This entry seeks the pressure at which GaAs (wurtzite) has a maximum zone-centre phonon frequency without LO shift of 315.66 cm⁻¹. A deviation of 1.00 cm⁻¹ is accepted. The runs use bond-order in LAMMPS. Each run must use one of the settings 0, 1.5, 3, 4.5 and 6 GPa.

The search starts at 0 GPa. The value there is 308.87 cm⁻¹. The first setting tried was the outermost one available. The value it produced was too low. Only one direction is left open. The next run uses 1.5 GPa and returns 315.73 cm⁻¹. This value counts as a match for the target of 315.66 cm⁻¹. The search ends here. Interpolating between the runs gives about 1.48 GPa for exactly 315.66 cm⁻¹.